The task for SiPbC2 (R3m) is to find the biaxial strain in the (0001) plane that brings its band gap to 0.31 eV, within 0.02 eV, using PBE calculations in VASP 6.6.1. Only -3, -2, -1 and 0 % are available as settings for the runs.

Starting point 0 % yields 0.54 eV.

With the starting run at the edge of the range and its value too high, all remaining candidates lie on one side. Result for -2 %: 0.32 eV. The result at -2 %, 0.32 eV, lies within the tolerance, so the search stops here after two runs.